**Screening crystals that contain gallium for a target formation energy**

Which of 10 crystals that contain gallium has a formation energy of -2.40 eV/atom, within 0.09 eV/atom? Runs with PBEsol in Quantum ESPRESSO test one candidate at a time. For each candidate, earlier calculations provide the mean nearest-neighbour distance. These values are listed below.

```
candidate	mean nearest-neighbour distance (Å)
AlGa4P4N (Cm)	2.19
GaInAsP (Pmm2)	2.45
GaInB2As4 (P4/mmm)	2.49
Ga4As3P (R3m)	2.41
SrGa2O4 (Cc)	1.93
Ga2In3SbAs4 (Imm2)	2.56
Hf2GaSi (Pmn2_1)	2.59
Al2Ga2GeO8 (C2/m)	1.84
AlGa3Sb3P (Pm)	2.51
AlGaSbAs (Cm)	2.51
```

Guide for the search: in earlier results for crystals that contain gallium, the formation energy is mostly higher where the mean nearest-neighbour distance is larger.

1. Run 1 is for Ga4As3P. It gives -0.33 eV/atom.
2. The result is too high. Next is a crystal with a smaller mean nearest-neighbour distance: Al2Ga2GeO8, with 1.84 Å. It gives -2.35 eV/atom.

This is the crystal we were looking for. No further candidate is needed.